The aim is to find the biaxial strain in the (0001) plane at which HfSnSe2S2 (P3m1) has a band gap of 1.695 eV to within 0.030 eV. Each run is a PBEsol0 calculation in PySCF. The crystal structures had been relaxed with PBE+D3(BJ) before these calculations. Only -4.5, -3, -1.5 and 0 % can be used as settings for the runs.

At 0 %, the first calculation yields 2.042 eV. Since the first run, at the extreme setting, came out too high, the search can only move in one direction. -3 % comes next and gives 1.686 eV. With the result this close to 1.695 eV, within the tolerance, no further runs are needed. The search took two runs.